HfSiO4 (Cmmm): finding the strain along [001] under uniaxial stress that gives the wanted minimum direct gap

Our target is a minimum direct gap of 2.32 eV for HfSiO4 (Cmmm), within 0.01 eV. We vary the strain along [001] under uniaxial stress and calculate each setting with r2SCAN+rVV10 in VASP. Before these calculations, PBE relaxes all crystal structures. We restrict the search to -1.5, -0.75, 0, +0.75 and +1.5 %, since the setup allows runs at these settings only.

Our first run uses 0 % and returns 2.39 eV.

We are above the target, but one result cannot show the direction. A second run at -1.5 % gives 2.32 eV.

The value is close enough to 2.32 eV, so no further runs follow.